This search looks for the pressure that gives GeBiSbS4 (I-4m2) a mean nearest-neighbour distance of 2.66 Å, within 0.01 Å. All runs use LDA in CP2K 2026.2. Only a fixed set of settings is available for runs, namely 0, 2, 4, 6 and 8 GPa.

The first result, at 0 GPa, is 2.68 Å.

The value so far is too high. Since pressure usually brings the atoms closer together, the next setting to try is 2 GPa, and it gives 2.66 Å. With that, the result is inside the tolerance and no further runs are needed.